Finding the share of Ni replaced by Ag at which Mn2Fe3Ni7 (Fmmm) attains a chosen distance to the site's neighbours

At what share of Ni replaced by Ag does Mn2Fe3Ni7 (Fmmm) reach a distance to the site's neighbours of 2.622 Å, within 0.001 Å? I addressed this with a series of SevenNet-0 calculations in SevenNet. Calculations can be carried out only at the following settings: 0, 4.76, 7.14 and 14.29 %.

The initial calculation at 14.29 % resulted in 2.635 Å.

Starting from an extreme setting gave a value that was too high. With every remaining setting on one side, 4.76 % was tried next, and the result was 2.622 Å. With this value inside the tolerance, I stopped the search after two runs in total.